**Adjustment of strain along [100] under uniaxial stress to reach a set uniaxial stress for Sr2RuSnO6 (C2/m)**

This search determined the strain along [100] under uniaxial stress at which the uniaxial stress of Sr2RuSnO6 (C2/m) equalled −0.917 GPa within 0.200 GPa, using PBEsol in VASP 6.6.1. Calculations could be carried out only at -1, -0.5, +0.5 and +1 %.

The run at +0.5 % came first and gave 0.888 GPa. It was known that more stretching needs more tensile stress. As the value was too high, −1 % was chosen next, and it gave −1.802 GPa.

A straight line through the last two runs reached the target at about −0.51 %. The nearest available setting, −0.5 %, gave −0.897 GPa. The result lay within the tolerance around the target of −0.917 GPa, so no further run was made.